**In search of the right biaxial strain in the (110) plane: the strain normal to the plane of AlPt3 (Cu3Au type)**

For AlPt3 (Cu3Au type), I searched for the biaxial strain in the (110) plane that sets its strain normal to the plane to −1.927 %, within 0.200 %, using SevenNet-0 in SevenNet 0.13.0. The settings available to me were limited to -1.6, -0.8, +0.8 and +1.6 %.

I began with −0.8 %, which gives 1.102 %. So far the value was too high. It is well established that a crystal that is stretched in a plane usually gets thinner across it, so the next setting to try was +0.8 %, and it gave −0.970 %. The linear estimate from the last two runs is about +1.54 %. The nearest setting I can use is +1.6 %, which gives −1.814 %. This is within the tolerance, so the search is over.